The elastic constant C13 as a criterion for choosing among crystals of space group P3m1

This section searches 12 crystals of space group P3m1 for an elastic constant C13 of 16.01 GPa, with a tolerance of 3.00 GPa. The calculations use PET-MAD-S 1.6 in UPET 0.3.1 and proceed candidate by candidate.

The mean nearest-neighbour distance of each candidate has been calculated before. The table that follows reports these results.

```
candidate     mean nearest-neighbour distance (Å)
CdPdPtSb                                   2.7342
Zn5HgTe5Se                                 2.6205
TaV2CN2                                    2.1055
HfMoCN                                     2.1890
GaInAsP                                    2.4378
Na2LiBr2Cl                                 2.8028
Cd5Hg3SeS7                                 2.5593
Al2SbP                                     2.4606
AlGa2In3AsN5                               2.0491
GaB2SbAs2                                  2.1463
ScAl4InN6                                  1.9197
Al2Ga4As3N3                                2.0916
```

Among crystals of space group P3m1, a larger mean nearest-neighbour distance has in earlier results mostly gone together with a lower elastic constant C13. The search draws on this tendency. The search starts with AlGa2In3AsN5. The result is 80.69 GPa. The value lies above the target. A larger mean nearest-neighbour distance is called for, and Zn5HgTe5Se, at 2.6205 Å, gives 26.84 GPa. A straight line through the last two results puts the target at a mean nearest-neighbour distance of about 2.7354 Å. Among the remaining candidates, CdPdPtSb comes nearest with 2.7342 Å, and it gives 83.34 GPa. Against the rule of thumb, CdPdPtSb lies further from the target than before. The mean nearest-neighbour distance is therefore not the only influence. The search goes on. The next candidate, Na2LiBr2Cl, has a larger mean nearest-neighbour distance of 2.8028 Å, since the last result was too high. It gives 17.50 GPa. This value is close enough to the target of 16.01 GPa. The search among the crystals ends here.